## Finding the biaxial strain in the (001) plane at which NbW2Mo (Pmmm) reaches a target mean nearest-neighbour distance

At which biaxial strain in the (001) plane does the mean nearest-neighbour distance of NbW2Mo (Pmmm) reach 2.753 Å, within 0.002 Å? We answer this with PBE calculations in VASP. The available settings are -1.5, -1, -0.5 and 0 %. Runs at any other setting are not possible.

At 0 %, the first run gives 2.768 Å.

With the value too high, and knowing that stretching a crystal usually moves its atoms apart, we choose -0.5 %. This run gives 2.754 Å.

The result at -0.5 %, 2.754 Å, lies within the tolerance. We stop after two runs.